## Co2NiIr (P4/mmm): pressure required for a target maximum zone-centre phonon frequency without LO shift

The aim is the pressure that brings the maximum zone-centre phonon frequency without LO shift of Co2NiIr (P4/mmm) to 256.97 cm⁻¹, within 2.00 cm⁻¹. Calculations with MACE-MPA-0 in MACE 0.3.16 answer this. The accessible settings are limited to 0, 4, 8, 12 and 16 GPa.

At 0 GPa, the first run yields 228.68 cm⁻¹.
The first run, at the limit of the available settings, gave too low a value. Only the settings on one side are left, and 8 GPa is tried next: 247.20 cm⁻¹.
A linear estimate from the last two runs puts the target at about 12.2 GPa. The nearest setting available is 12 GPa, which gives 255.74 cm⁻¹.
The target of 256.97 cm⁻¹ is thus met within tolerance, after three runs.